**On the biaxial strain in its plane required for a prescribed maximum zone-centre phonon frequency without LO shift of MoS2 (single layer)**

Calculations with SevenNet-l3i5 in SevenNet are used to find the biaxial strain in its plane at which the maximum zone-centre phonon frequency without LO shift of MoS2 (single layer) is 475.2 cm⁻¹, within 0.9 cm⁻¹. The set of settings at which runs are possible is limited to -1.6, -0.8, 0, +0.8 and +1.6 %.

A first calculation at 0 % gives 468.3 cm⁻¹. As the result is too low and its dependence on the setting is not yet known, a second run follows at +1.6 %, which yields 457.6 cm⁻¹.

A straight line through the last two runs reaches the target at about -1.03 %. The nearest available setting, -0.8 %, gives 472.1 cm⁻¹. A linear estimate from the last two runs gives about -1.31 %. Since -1.6 % is the nearest available setting, it is used next, yielding 474.7 cm⁻¹. The result is within the tolerance, so the search is complete after four runs.